**Finding the biaxial strain in the (001) plane that gives Hf2NiCu (Amm2) a target Fermi velocity**

To find the biaxial strain in the (001) plane that brings the Fermi velocity of Hf2NiCu (Amm2) to 2.258 ×10⁵ m/s (within 0.004 ×10⁵ m/s), I ran a series of PBE calculations with FLEUR. Before these calculations, the structures had been relaxed with a different method, PBEsol. You can't pick an arbitrary value here. Runs are possible only at -1, -0.5, 0, +0.5 and +1 %.

I started at 0 %, which gives 2.197 ×10⁵ m/s. This falls short of the target. To find out which way to move, the next run is at +0.5 %, and it comes out at 2.223 ×10⁵ m/s. The linear estimate through the last two runs is about +1.17 %. Running the nearest setting, +1 %, gives 2.259 ×10⁵ m/s. That meets the target within the tolerance, and the search ends here.